This search asks at which biaxial strain in the (0001) plane the in-plane stress of PbS (P6_3mc) reaches 1.11 GPa, within 0.10 GPa. r2SCAN+rVV10 calculations in VASP 6.6.1 answer it. For this question, the data set offers runs at -2, -1, +1 and +2 % and nowhere else.

Starting at +1 %, the calculation gives 0.53 GPa. The current value is too low, and more stretching needs more tensile stress. The search therefore continues with +2 %, where it finds 1.05 GPa. With this result inside the tolerance, the search is complete.